The task is to find the biaxial strain in the (11-20) plane for which the volume per atom of Co3NiSi4 (R3) equals 10.505 Å³, allowing 0.030 Å³. Runs are done with PET-OMAD-S in UPET. We are restricted to -2, -1, 0, +1 and +2 %. Any other setting cannot be run.

At 0 % the result is 10.647 Å³.

-1 % next, because the value is too high and stretching a crystal usually gives it more volume. Result: 10.518 Å³. Inside the tolerance, so search finished. Total: two runs.